# Matching a desired band gap within films that contain zinc

Using VASP 6.6.1 at the LDA level, we calculate the band gap of 15 films that contain zinc one at a time until a value of 0.470 eV, within 0.100 eV, is found.

For each candidate, the mean nearest-neighbour distance is already available from earlier calculations and is reported below.

```
candidate          crystal structure                     film  mean nearest-neighbour distance (Å)
Zn3Al8In4Pt3(100)                  –   9 Å, In at the surface                                 2.55
LiZnSb(11-20)                 P6_3mc                    6.5 Å                                 2.64
Zn5TeS4(100)                   I-4m2                    3.9 Å                                 2.24
Zn4CdSe5(100)                  I-4m2                    8.0 Å                                 2.40
MgZn2CdO4(11-20)                P3m1                    8.2 Å                                 1.93
ScZnAlO4(11-20)                  R3m                    8.0 Å                                 1.88
ZnCu3(11-20)                    R-3m                    5.1 Å                                 2.42
Mg3ZnO4(11-20)                  P3m1                    6.4 Å                                 1.90
Li3Zn2SbO6(010)                 C2/m                   13.4 Å                                 2.00
ZnGaNiBi(11-20)                 P3m1                    6.1 Å                                 2.42
ZnTe(110)                zinc blende                    6.4 Å                                 2.56
MgZn3O4(11-20)                  P3m1                    4.8 Å                                 1.88
MgZn2TeS2(010)                     –  12 Å, Te at the surface                                 2.34
ZnSnO3(001)                     C2/m                   17.4 Å                                 1.93
TmZn(110)                  CsCl type                    4.9 Å                                 2.86
```

Previous results for films that contain zinc reveal an inverse correlation: those with a larger mean nearest-neighbour distance mostly exhibit a smaller band gap. This informs the order of evaluation.

The initial calculation, for ZnTe(110), returns a band gap of 1.326 eV.

With the value too high, a larger mean nearest-neighbour distance is sought, and TmZn(110) (2.86 Å) is selected. It returns 0.000 eV.

A linear estimate based on the two latest results gives a mean nearest-neighbour distance of about 2.75 Å. The closest remaining crystal, LiZnSb(11-20) (2.64 Å), yields 0.264 eV.

On the basis of the results obtained and the rule guiding the search, the sought crystal is expected to have a mean nearest-neighbour distance between 2.56 Å and 2.64 Å. None of the remaining untested candidates falls within this interval, and the search therefore ends without a match after three runs. The closest result was obtained for LiZnSb(11-20), at 0.264 eV.